### A screen of crystals of space group P-31m for a chosen minimum optical phonon frequency

This search looks among 10 crystals of space group P-31m for one whose minimum optical phonon frequency equals 42 cm⁻¹, within 1 cm⁻¹. Candidates are calculated one after the other with PBE+D3(BJ) in VASP 6.6.1.

Before the search begins, the mean nearest-neighbour distance of each candidate is taken from earlier calculations and listed in the table that follows.

```
candidate,mean nearest-neighbour distance (Å)
ZrHf2Se6,2.67
Pt2SnS6,2.41
BiI3,3.09
YI3,3.02
BiBr3,2.89
GeSn2Se6,2.63
AsI3,2.87
ScI3,2.88
BiCl3,2.74
SbI3,3.03
```

For crystals of space group P-31m, earlier results indicate that the minimum optical phonon frequency is mostly lower where the mean nearest-neighbour distance is larger. The search uses this to decide which candidate to try. For the first candidate, BiI3, the calculation gives 34 cm⁻¹. Since the value is too low, a candidate with a smaller mean nearest-neighbour distance is chosen next. This is YI3, whose mean nearest-neighbour distance is 3.02 Å, and its result is 43 cm⁻¹. The search is complete after two runs, because this crystal matches the target within the tolerance.